Which of these 8 crystals of two elements has an effective hole mass of 1.5 mₑ, within 0.1 mₑ? We'll check them one by one, using r2SCAN in VASP 6.6.1. Earlier calculations gave the minimum direct gap for every candidate. The table lists them.

```
candidate,minimum direct gap (eV)
Li3N (P6_3/mmc),2.659
MgO (wurtzite),4.227
Si13Ge (Cm),0.971
CdS (P3m1),1.546
RbBr (rock salt),4.888
WSe3 (P4/ncc),0.694
RbN3 (P4/mmm),4.236
GeS2 (P4_12_12),2.627
```

In crystals of two elements, earlier results link the two. A larger minimum direct gap mostly means a larger effective hole mass. We let that steer the choice.

1. The first run is CdS, and it gives 0.4 mₑ.
2. That's below the target. We go for a larger minimum direct gap: MgO, with 4.227 eV. Result: 1.1 mₑ.
3. The value is too low, so we move to a larger minimum direct gap. We take RbBr (4.888 eV) and get 1.5 mₑ.

So this is the crystal we were looking for.